Which of 11 point defects in crystals that contain arsenic has a change in volume per atom of 1.617 %, within 0.080 %? Calculations with PBEsol in GPAW answer this, one candidate at a time. For each of the candidates, the distance to the site's neighbours has been determined in previous calculations. The values are as follows.

\begin{tabular}{lrrr}
\hline
candidate & crystal structure & defect & mean distance to neighbours (Å) \\
\hline
Al4SbAs3 & P-43m & Sn-doped, cell of 32 atoms & 2.590 \\
Al4Ga4SbAs7 & Pm & Sn-doped, cell of 32 atoms & 2.642 \\
B6As & R-3m & Si-doped, cell of 28 atoms & 1.991 \\
Ga5BAs6 & Pmm2 & Sb-doped, cell of 24 atoms & 2.579 \\
Al5Ga3Sb4As4 & P3m1 & 6.67\% Be & 2.341 \\
GaAlAs2 & R3m & Sb-doped, cell of 28 atoms & 2.605 \\
Ga3CuAs2Te2 & P-4m2 & S-doped, cell of 32 atoms & 2.493 \\
Al5AsP4 & I-4m2 & Ge-doped, cell of 30 atoms & 2.449 \\
Al3BAs4 & Amm2 & Si-doped, cell of 32 atoms & 2.483 \\
Ga3AlAs4 & Amm2 & 25\% Ge & 2.510 \\
Re4As6S3 & R3m & Nb-doped, cell of 26 atoms & 2.630 \\
\hline
\end{tabular}

For point defects in crystals that contain arsenic, earlier results suggest a simple guide: a larger distance to the site's neighbours usually comes with a larger change in volume per atom. The choice of candidates follows this rule.

Taking Si-doped B6As as the first candidate, we obtain a change in volume per atom of 0.022 %. As the last result is too low, we move to Al5Ga3Sb4As4 with 6.67% Be, whose distance to the site's neighbours is larger at 2.341 Å, and obtain −1.368 %. That Al5Ga3Sb4As4 with 6.67% Be moves the result away from the target runs against the rule of thumb and indicates that more than the distance to the site's neighbours is involved. The search continues from here. Being too low, this points towards a larger distance to the site's neighbours. The candidate Sn-doped Al4Ga4SbAs7, with a distance to the site's neighbours of 2.642 Å, gives 2.001 %. A straight line through the last two results puts the target at a distance to the site's neighbours of about 2.608 Å. Of the candidates left, Sb-doped GaAlAs2 comes nearest, with 2.605 Å, and it gives 1.615 %. This meets the target 1.617 % within the tolerance, and the search among the crystals concludes after four runs.